Which of 10 crystals of space group P4/mmm has a Young's modulus of 59.80 GPa, within 8.00 GPa? We calculate the Young's modulus with MACE-MPA-0 in MACE 0.3.16, one candidate at a time.

Previous calculations provide the mean nearest-neighbour distance of all candidates, and the following table summarizes them.

```
candidate   mean nearest-neighbour distance (Å)
TaCo6Mo                                   2.540
TiCrN2                                    2.054
Ta3Ru2W                                   2.756
TaNb2WC4                                  2.231
NaGdGa6                                   2.987
Co2PdRuSi8                                2.344
ZrZn2Al                                   2.875
Co4Ni5Mo3                                 2.523
LiInPt2                                   2.798
Nb2CuRu                                   2.748
```

The choice of the next candidate follows a trend seen in earlier results for crystals of space group P4/mmm: a larger mean nearest-neighbour distance mostly comes with a lower Young's modulus. A first calculation, for TiCrN2, returns 229.36 GPa. Too high a value calls for a larger mean nearest-neighbour distance. With 2.523 Å, Co4Ni5Mo3 fits, and its calculation yields 235.36 GPa. Against the rule of thumb, the result for Co4Ni5Mo3 moves away from the target. The mean nearest-neighbour distance is thus only part of the picture, and we go on. Since the result exceeds the target, the next candidate has a larger mean nearest-neighbour distance. We take NaGdGa6 (2.987 Å) and find 63.88 GPa. The crystal therefore satisfies the condition, and the search stops here.